Which of the crystals of space group Imm2 comes closest to the target effective hole mass

Our aim was to identify, among 10 crystals of space group Imm2, a crystal with an effective hole mass of 0.455 mₑ to within 0.030 mₑ. Each candidate's effective hole mass was calculated in turn with r2SCAN in VASP.

For each of the candidates, the minimum direct gap is available from previous calculations, as shown below.

| candidate | minimum direct gap (eV) |
|---|---|
| Ti2SiGeO8 | 1.93 |
| Al2SeS2 | 1.65 |
| Zn7SeS6 | 2.39 |
| Y2Sc2Ga2InN7 | 1.62 |
| AlGa4As4P | 1.43 |
| AlB2Sb3 | 0.75 |
| Ga3Sb2As5 | 1.33 |
| Si2Sn | 0.86 |
| Zn5Hg2Te6Se | 0.82 |
| Al2B3As2P3 | 0.48 |

Within crystals of space group Imm2, earlier results show the minimum direct gap and the effective hole mass rising together for the most part, with a larger minimum direct gap mostly meaning a larger effective hole mass, and this informed the order of the search.

A first calculation, for Zn5Hg2Te6Se, yielded an effective hole mass of 0.365 mₑ.

This is too low, so we turned next to a crystal with a larger minimum direct gap, namely Si2Sn, whose minimum direct gap is 0.86 eV. It gave 0.152 mₑ.

The value for Si2Sn went the wrong way, contrary to the rule we had assumed, so other influences besides the minimum direct gap must play a part. We kept searching. Since the value lay below the target, the next candidate was Ga3Sb2As5, which has a larger minimum direct gap of 1.33 eV, and its calculation returned 0.350 mₑ.

The last two results, joined by a straight line, suggest a minimum direct gap of about 1.58 eV. The nearest remaining candidate is Y2Sc2Ga2InN7 (1.62 eV), for which we found 0.467 mₑ.

This is the crystal that was sought, so the search ended here after four runs.